At what biaxial strain in the (110) plane does GaInN2 (P-4m2) reach a density of 6.68 g/cm³, to within 0.01 g/cm³? Calculations with PBEsol in VASP can settle this. Only the following settings are available for the runs: -2, -1, 0, +1 and +2 %.

Starting at 0 %, the run gives 6.63 g/cm³. At this point the result is too low. The physics helps here: stretching a crystal usually lowers its density. So -2 % is the sensible next step, and it returns 6.74 g/cm³. From the last two results, a straight line hits the target at roughly -0.9 %. The nearest setting, -1 %, gives 6.68 g/cm³. That is within the tolerance, so the search stops here.